We want the number of layers at which PtS2 (CdI2 type) has a band gap of 0.694 eV, to within 0.050 eV, and we find it with rev-vdW-DF2 calculations in VASP. Only 1, 2, 3 and 4 layers are available as settings for the runs.

The search opens at 4 layers, with a result of 0.545 eV. The opening run sat at one end of the range of settings, and its value was too low. With only one direction left to explore, we move to 3 layers, which produces 0.665 eV. That is close enough, and the search ends.